### Matching a set band gap within a group of crystals that contain oxygen

The task is to find a crystal among 10 crystals that contain oxygen whose band gap is 6.37 eV. A deviation of 0.20 eV is allowed. We calculate one candidate after another with PBE+D3 in CP2K 2026.2. The crystal structures were relaxed beforehand with PBE. For all candidates, the mean atomic mass is known in advance. It is listed below.

```
candidate    structure  mean atomic mass (u)
Na5AuSO2        P4/mmm                  41.8
SiGeS2O2          Cmmm                  32.8
SrCaSn2O6        I-42m                  46.1
Ba2TlCuO5       P4/mmm                  69.2
BaNa2MgP2O8        P-3                  28.4
Ge2N2O          Cmc2_1                  37.9
ZnGeO3             R3c                  37.2
CuBiSeO         P4/nmm                  91.9
SiO2            Pna2_1                  20.0
ZnSiO3             R32                  28.3
```

The choice is guided by earlier results for crystals that contain oxygen. In those, the mean atomic mass and the band gap mostly move in opposite directions. A higher mean atomic mass therefore points to a smaller band gap. The first calculation is for BaNa2MgP2O8. It gives 5.04 eV. The last result is too low. We therefore try SiO2, whose mean atomic mass of 20.0 u is lower. This gives 6.26 eV. The value agrees with 6.37 eV within the tolerance. So this crystal is the one we wanted.